This section determines, by calculation with PBEsol in the unnamed code, the pressure that gives VRuBi2O6 (P4/mmm) a mean nearest-neighbour distance of 2.0442 Å to within 0.0020 Å. At settings other than 0, 4, 8 and 12 GPa, no runs could be done.

A first run is made at 0 GPa. It gives 2.0792 Å. The current result is too high, and pressure usually brings the atoms closer together. This fixes the side on which the next setting is chosen. At 4 GPa the calculation gives 2.0671 Å. Drawing a straight line through the two most recent results gives an estimate of about 11.6 GPa. At the nearest available setting, 12 GPa, the value is 2.0454 Å. This lies within the tolerance, and the search ends after three runs.